This workflow searches 12 crystals of space group C2/m for a maximum zone-centre phonon frequency without LO shift of 701.7 cm⁻¹, accepting results within 20.0 cm⁻¹. Each candidate is calculated in turn with MACE-MPA-0 in MACE.

The candidates and their mean nearest-neighbour distance, as found in earlier calculations, are as follows.

| candidate | mean nearest-neighbour distance (Å) |
|---|---|
| Sr4ScNbSe8 | 2.73 |
| Co7Cu | 2.47 |
| Nb2Mo3 | 2.76 |
| TaInN2O | 2.08 |
| Ti2NbAl9 | 2.66 |
| In4PIO4 | 2.29 |
| Li2GaInO4 | 2.07 |
| NbW2Mo2 | 2.74 |
| Al3CoNiPt | 2.50 |
| TaNb3O8 | 2.02 |
| Hf4ZnAl6Ag | 2.76 |
| Zr7HfN8 | 2.28 |

The search draws on a trend seen in earlier results for crystals of space group C2/m, where a larger mean nearest-neighbour distance mostly comes with a lower maximum zone-centre phonon frequency without LO shift. The first candidate is Ti2NbAl9, with a calculated maximum zone-centre phonon frequency without LO shift of 367.2 cm⁻¹. Since the value is too low, TaInN2O is tried next because of its smaller mean nearest-neighbour distance of 2.08 Å. Its result is 806.1 cm⁻¹. The last two results, joined by a straight line, indicate a mean nearest-neighbour distance of around 2.22 Å. The closest candidate still available is Zr7HfN8 (2.28 Å). Its result is 485.6 cm⁻¹. The search ends here without a match. On the basis of the results so far and the rule guiding the search, the wanted crystal should have a mean nearest-neighbour distance between 2.08 Å and 2.28 Å, but none of the candidates not yet calculated falls in that range. The closest result was that of TaInN2O, at 806.1 cm⁻¹.